**Locating a crystal with a specified in-plane Young's modulus among single layers**

This workflow searches 9 single layers for an in-plane Young's modulus of 41 N/m, accepting results within 1 N/m. Each candidate is calculated in turn with PBE+D3(BJ) in VASP 6.6.1. Earlier calculations give the following values of mean nearest-neighbour distance for the candidates.

```
candidate  mean nearest-neighbour distance (Å)
GaSe                                      2.46
InSe                                      2.66
SnSe2                                     2.73
LuInAsCl                                  2.79
InTe                                      2.82
SnO2                                      2.12
SnS2                                      2.58
GaTe                                      2.56
Ge                                        2.36
```

For single layers, earlier calculations indicate that a lower in-plane Young's modulus mostly accompanies a larger mean nearest-neighbour distance. The candidates are ranked accordingly.

1. First, SnS2 is calculated, giving 70 N/m.
2. The result lies above the target. We therefore move to a larger mean nearest-neighbour distance and try InTe (2.82 Å), which gives 41 N/m.

With this result inside the tolerance, the crystal sought has been found.